Finding the pressure that gives ZnTe (wurtzite) the right isotopically pure lattice thermal conductivity at 300 K

To settle which pressure yields an isotopically pure lattice thermal conductivity at 300 K of 17.5 W/(m K) for ZnTe (wurtzite), within 0.1 W/(m K), a series of PET-OMAD-S calculations was run in UPET. Runs are available at 0, 1.5, 3 and 6 GPa and at no other settings.

At 0 GPa, the opening run comes out at 17.8 W/(m K).
The search began at the edge of the range, where the result turned out too high. That narrowed the options to settings on one side only, and the following run, with 3 GPa, gives 16.7 W/(m K).
A linear estimate from the last two runs points to roughly 0.8 GPa, so the next run uses the nearest available setting, 1.5 GPa, and yields 17.5 W/(m K).
This result is close enough to the target of 17.5 W/(m K), and the search stops.